Finding a crystal with a chosen minimum direct gap among crystals of three elements

The search covers 13 crystals of three elements. Its aim is a minimum direct gap of 1.059 eV, within 0.200 eV. Each step is one calculation with HSE06@PBE in GPAW 26.7.0. Relaxation of the structures was done separately, with r2SCAN. The mean atomic mass of each candidate is already known. The table lists it.

| candidate | mean atomic mass (u) |
|---|---|
| K4HgP2 (R-3m) | 59.8 |
| Ba2CdS3 (Pnma) | 80.5 |
| YTaO4 (P2/c) | 55.6 |
| Mg3Zn5O8 (Pm) | 33.0 |
| MgZnS2 (Cm) | 38.5 |
| GaIn3P4 (P3m1) | 67.3 |
| Mg4Se3S (P-6m2) | 45.8 |
| Cd2SeS (Pmn2_1) | 84.0 |
| CsBaBr3 (Pnma) | 102.0 |
| Pb4Te3S (C2/m) | 155.5 |
| KInS2 (R-3m) | 54.5 |
| MgZn2O3 (I-4m2) | 33.8 |
| Cs3AuSe (P6_3/mmc) | 134.9 |

Among crystals of three elements, a higher mean atomic mass mostly goes with a smaller minimum direct gap. This rule comes from earlier results. It is used to pick the next candidate. Candidate one is KInS2. The calculated value is 3.003 eV. This is above the target. The next candidate should have a higher mean atomic mass. The choice is CsBaBr3 (102.0 u), which gives 5.512 eV. The calculation for CsBaBr3 did not bring the target closer. Clearly the mean atomic mass does not decide alone. The search continues. We continue with Pb4Te3S, whose mean atomic mass is higher at 155.5 u, because the last result is too high. This yields 1.051 eV. This crystal is the one that was looked for.